**On the share of Zn replaced by Mg needed for a given band gap in ZnCl2 (Pna2_1)**

The question here is the share of Zn replaced by Mg at which ZnCl2 (Pna2_1) attains a band gap of 5.98 eV, within 0.05 eV, and it is answered by calculations with LAK in VASP. Before these calculations, the structures were relaxed with another method, r2SCAN. Runs could be performed at 0, 25, 50, 75 and 100 % and at no other settings.

The first run, at 75 %, gives 5.68 eV. This is too low, and one run does not show which way to go, so a second run is made at 50 %. It gives 5.45 eV. Turning in the other direction, a run at 100 % gives 5.95 eV. The result falls within the tolerance, which concluded the search.